Sought: the share of Ba replaced by Sr that gives BaZrO3 (cubic perovskite) a volume per atom of 15.419 Å³, within 0.030 Å³. All runs were made with MACE-MPA-0 in MACE. No settings other than 0, 33.3, 66.7 and 100 % were considered in the calculations.

The value obtained in the first run, at 33.3 %, is 15.208 Å³. The result lies below the target. To find the direction, a second run is performed at 100 %, which yields 14.780 Å³. By a linear estimate from the last two runs, the target lies at about 0 %. The run is made at the nearest available setting, 0 %, and gives 15.423 Å³. This value lies within the tolerance, so the search was concluded after three runs.